## Choosing the biaxial strain in the (100) plane for a wanted minimum direct gap of AlGa3O6 (Cm)

Aim: find the biaxial strain in the (100) plane at which AlGa3O6 (Cm) has a minimum direct gap of 4.343 eV, within 0.006 eV, using HSE06@PBE in GPAW 26.7.0. Structures come from an earlier relaxation with PBE. Calculations can be done at -2.4, -1.6, -0.8 and 0 % and at no other settings.

A first run at 0 % yields 4.295 eV.

The opening run took the outermost setting and fell short of the target. This leaves a single direction open. Moving to −1.6 % gives 4.379 eV.

From the last two runs, a straight line points to about −0.91 %. Running at the nearest setting, −0.8 %, gives 4.340 eV.

This meets the target of 4.343 eV within tolerance, and no further runs are needed.